A target bulk modulus among crystals that contain oxygen

The aim is to find which of 12 crystals that contain oxygen has a bulk modulus of 114.77 GPa, within 4.00 GPa. The bulk modulus is calculated for one candidate at a time with MACE-MPA-0 in MACE 0.3.16.

The table below lists the formation energy of every candidate, taken from earlier calculations.

```
candidate                  formation energy (eV/atom)
Y2ScAu3O6 (C2/m)                               -2.330
Ba2NbBiO6 (Fm-3m)                              -2.569
SrCdO2 (P4/mmm)                                -1.981
SnSiO4 (Pc)                                    -2.218
Sr3HfSn2O9 (P4/mmm)                            -2.736
Gd2Bi4IClO8 (I4/mmm)                           -2.124
Na2NbOsO6 (R-3)                                -1.978
InPbO3 (cubic perovskite)                      -1.075
NaSbO2 (C2/c)                                  -1.655
Sr6GeSnO2 (Imm2)                               -1.516
Hf3NbO8 (Pm-3m)                                -3.364
Ba2YTaO6 (P4/mmm)                              -3.183
```

The next candidate was chosen using a trend from earlier results for crystals that contain oxygen: a higher formation energy mostly goes with a lower bulk modulus. Starting with Hf3NbO8, the calculated bulk modulus is 263.60 GPa. Since the value is too high, the next candidate is NaSbO2, with a higher formation energy of -1.655 eV/atom. Its result is 36.87 GPa. The last two results give a linear estimate of about -2.242 eV/atom for the formation energy. Among the candidates left, SnSiO4 is closest with -2.218 eV/atom, and its result is 38.16 GPa. The result is below the target, so we choose a crystal with a lower formation energy, namely Ba2YTaO6 (-3.183 eV/atom). It gives 126.56 GPa. The result is above the target, so we choose a crystal with a higher formation energy, namely Sr3HfSn2O9 (-2.736 eV/atom). It gives 146.52 GPa. Contrary to the rule of thumb, the result for Sr3HfSn2O9 is further from the target. This means the formation energy is not all that counts, and another candidate is needed. Since the value is too high, the next candidate is Y2ScAu3O6, with a higher formation energy of -2.330 eV/atom. Its result is 115.44 GPa. This crystal meets the target within the tolerance, which ended the search after six runs.